# Finding the pressure that gives ZnCd2S3 (Imm2) a chosen volume per atom

We want to find the pressure at which ZnCd2S3 (Imm2) has a volume per atom of 22.85 Å³, with a tolerance of 0.10 Å³. To do this, we run PBE calculations in VASP 6.6.1 at several settings. The calculations can only be run at the following settings: 0, 1.5, 3 and 6 GPa.

At 0 GPa, the starting point, the calculation yields 23.96 Å³.

The result so far is too high. Since pressure lowers the volume per atom, the next setting should lie on the side that corrects this, so we ran 3 GPa, which gave 22.88 Å³. The value is within the tolerance, which completes the search after two runs.